# Which biaxial strain in the (11-20) plane gives LiNbO3 (R-3c) the wanted volume per atom

To find the biaxial strain in the (11-20) plane at which LiNbO3 (R-3c) has a volume per atom of 10.44 Å³ (within 0.02 Å³), I ran PET-OMAD-S calculations in UPET. Runs are restricted to the following settings: -3, -2, -1 and 0 %.

A first calculation at -2 % returns 10.29 Å³. So far the value is too low. The next setting follows from the fact that stretching a crystal usually gives it more volume, which points to -1 %. Its result is 10.44 Å³. This is close enough to 10.44 Å³, and the search ends after two runs.